Runs with SCAN+rVV10 in VASP are used to pin down the pressure at which the minimum direct gap of MgTe (P4_2/mnm) equals 2.986 eV, to within 0.007 eV. For reference, the available settings are 0, 0.5, 1 and 1.5 GPa, and no others.

First run at 1 GPa: 3.090 eV. Too high so far. A second run at 0.5 GPa is needed to see which way to move. Result: 3.042 eV. By a linear estimate the target sits at about −0.08 GPa, so the next run is at the nearest available setting, 0 GPa. Result: 2.988 eV. That is near enough to 2.986 eV. Search finished after three runs.